We looked for the pressure at which the lattice parameter c of TiVMoN3 (Imm2) comes to 8.9519 Å, give or take 0.0040 Å. All runs were done with PBEsol in VASP. Keep in mind that results exist only at 0, 3, 6 and 9 GPa.

We start at 0 GPa, which gives 9.0132 Å.

So far the result is too high. We know that pressure usually shortens the lattice parameters, so the search moves to 6 GPa. That run gives 8.9522 Å.

This is close enough to the target of 8.9519 Å, and the search ends after two runs.